This section looks at the effective electron mass of ZnTe (wurtzite). We look for the biaxial strain in the (11-20) plane where it equals 0.191 mₑ, within 0.006 mₑ. All runs use AM05 in VASP 6.6.1. The structures used here come from an earlier relaxation with HSE06. Only the following settings are possible for the runs: -3, -1.5, 0, +1.5 and +3 %.

The first run is at +1.5 %. It gives 0.079 mₑ. That is too low. To find out which way to go, we make a second run at +3 %. The result is 0.073 mₑ. The last step went the wrong way. So the next run is at 0 %, on the other side. It gives 0.084 mₑ. The direction was right, but the step was too small. A run at -1.5 %, further along, gives 0.088 mₑ. The last step went the right way, but not far enough. So we go further, to -3 %. This gives 0.193 mₑ. This is within the tolerance of the target, so the search ends. An interpolation between the runs puts the exact value of 0.191 mₑ at about -2.97 %.